A crystal with the wanted elastic constant C12 among crystals that contain niobium

Goal: find which of 17 crystals that contain niobium has an elastic constant C12 of 74 GPa, within 8 GPa. We calculate the elastic constant C12 one candidate at a time with MACE-MPA-0 in MACE. The table lists the volume per atom of every candidate, taken from earlier calculations.

| candidate | structure | volume per atom (Å³) |
|---|---|---|
| TiNbAl2 | Heusler | 16.94 |
| ZrHf2NbO8 | P-42m | 11.25 |
| TaNb3B3C | R3m | 12.02 |
| La2NbCoS6 | P4/mmm | 20.43 |
| NbSiC2 | P-4m2 | 12.18 |
| Ta3Nb3Si2 | R32 | 16.51 |
| Nb4MoCN4 | P3m1 | 10.89 |
| Nb3Co7Mo3 | R3m | 13.14 |
| NbCrN2 | R-3m | 9.70 |
| NbAlW3N5 | P3m1 | 9.91 |
| NbCdSb2 | P3m1 | 28.82 |
| TaNb2CrN4 | R-3m | 10.34 |
| NbMnP2 | P-3m1 | 14.24 |
| Nb4AlCdC2 | P-6m2 | 15.49 |
| NbCrMo2N4 | P-3m1 | 9.88 |
| ZrTi2NbO8 | I-4m2 | 12.33 |
| Nb5Co11 | P4mm | 12.81 |

The choice follows a trend from earlier results: in crystals that contain niobium, the volume per atom and elastic constant C12 mostly move in opposite directions, so a larger volume per atom points to a lower elastic constant C12.

We start with Nb4MoCN4 and get 268 GPa. Too high. We pick La2NbCoS6 with a larger volume per atom of 20.43 Å³ and obtain 76 GPa. That matches 74 GPa, and the search ends with this crystal after two runs.